For BaPSe3 (P2_1/c), the aim is a volume per atom of 30.509 Å³, within 0.010 Å³. The question is what strain along [001] under uniaxial stress gets there, and PET-OMat-S calculations in UPET answer it. Runs are possible at -0.8, 0, +0.8 and +1.6 %, and at no other settings.

The search opens at 0 %, with a result of 30.388 Å³. It is well established that stretching a crystal usually gives it more volume. Given that the current value is too low, +1.6 % is the natural next choice, and it yields 30.583 Å³. The last two points, joined by a straight line, suggest about +0.99 %. Taking the nearest setting, +0.8 %, the result is 30.509 Å³. That meets the target within the tolerance, so no further runs are needed.